**Search over biaxial strain in the (001) plane for a target band gap in MnBr2 (R-3m)**

Objective: a band gap of 2.61 eV ± 0.01 eV for MnBr2 (R-3m), reached by adjusting the biaxial strain in the (001) plane. Method: MS2, run in VASP. The crystal structures were relaxed with r2SCAN+rVV10 beforehand. The available settings are limited to -0.8, 0, +0.8 and +1.6 %, and no runs are possible in between.

A first run at 0 % gives a value of 2.57 eV. This is too low, and the direction is not yet known. A second run at +0.8 % gives 2.61 eV. This agrees with the target within tolerance, which ends the search.